At what biaxial strain in the (001) plane does the in-plane stress of Si4Sn (Cm) reach 1.85 GPa, within 0.30 GPa? Calculations with GFN1-xTB in tblite answer this. Only -2.4, -1.2, +1.2 and +2.4 % can be used as settings.

Starting at -1.2 % gives a value of -1.80 GPa. The value so far is too low. It is known that more stretching needs more tensile stress. The next setting is therefore +2.4 %. It gives 3.17 GPa. A straight line through the last two runs reaches the target at about +1.4 %. The nearest available setting is +1.2 %. It gives 1.69 GPa. The result meets the target within the tolerance. No further runs are needed.